Films with (010) faces that contain phosphorus with a prescribed ionisation energy

Which of 10 films with (010) faces that contain phosphorus has an ionisation energy of 5.12 eV, within 0.02 eV? Candidates are calculated one after another with PBE in GPAW 26.7.0. From earlier calculations, the band gap of every candidate is already known:

```
candidate       crystal structure    film  band gap (eV)
AlGa2As2P(010)               Imm2   6.0 Å            0.3
Al3GaAs3P(010)                 Cm   4.0 Å            2.0
MgSiP2(010)                Pna2_1   8.1 Å            1.6
In3AsP2(010)                 Imm2   6.4 Å            0.5
AlIn4SbP4(010)                 Cm   4.2 Å            1.7
Al3AsP2(010)                 Imm2  17.8 Å            1.0
ZnSnAsP(010)                   Cc   4.1 Å            1.0
In5As2P3(010)                  Cm   4.3 Å            1.7
Al2SbP(010)                    Cm  10.4 Å            0.8
Al2GaAs2P(010)                 Cm  10.0 Å            0.9
```

The choice is guided by earlier results for films with (010) faces that contain phosphorus: those with a larger band gap mostly have a higher ionisation energy.

In5As2P3(010) comes first. Its ionisation energy is 5.28 eV. Since the result exceeds the target, Al3AsP2(010) follows, its band gap being smaller at 1.0 eV. The result is 5.47 eV. Against expectation, the result for Al3AsP2(010) moves away from the target, so band gap is not the only influence. With the result too high, AlGa2As2P(010) is chosen for its smaller band gap of 0.3 eV. It returns 5.11 eV. Here the crystal that was looked for is found, and no further candidates are needed.